Using PET-MAD-S 1.6 in UPET, we determine the biaxial strain in the (010) plane at which HfWO4 (Pc) attains a strain normal to the plane of -1.364 %, to within 0.200 %. We compute this quantity only at -1.6, -0.8, +0.8 and +1.6 %.

Starting at -0.8 %, we obtain a value of 0.743 %.
The value so far is too high. Since a crystal that is stretched in a plane usually gets thinner across it, the next run uses +0.8 %, which gives -0.921 %.
Drawing a straight line through the two latest results places the target at about +1.23 %. At the nearest setting, +1.6 %, we find -1.734 %.
The results for +0.8 % and +1.6 % enclose the target of -1.364 %, but the available settings do not allow a closer approach. The nearest result comes from +1.6 % and equals -1.734 %. Linear interpolation gives an estimate of about +1.24 % for the target.

The table below lists all runs described above in the order in which we performed them.

| strain (%) | normal strain (%) |
|---|---|
| -0.8 | 0.743 |
| 0.8 | -0.921 |
| 1.6 | -1.734 |